Question: which strain along [010] under uniaxial stress gives Ge2N2O (Imm2) a minimum direct gap of 2.923 eV, to within 0.020 eV? Runs with CP2K at the PBE+D3 level settle it. Runs are available only at -3, -1.5, 0, +1.5 and +3 %.

Starting at -1.5 %, we obtain 3.157 eV. Since the value is too high and one run leaves the direction open, we test -3 % and get 3.168 eV. That moved away from the target. Going the other way, to 0 %, gives 3.045 eV. A linear estimate from the last two runs puts the target at about +3.0 %, so we run the closest setting, +3 %, and get 2.800 eV. A straight line through the last two runs reaches the target near +1.5 %. The nearest available setting, +1.5 %, gives 2.925 eV. The target, 2.923 eV, is met within tolerance, and the search ends.

The table lists every run above in order.

| strain (%) | minimum direct gap (eV) |
|---|---|
| -1.5 | 3.157 |
| -3 | 3.168 |
| 0 | 3.045 |
| 3 | 2.800 |
| 1.5 | 2.925 |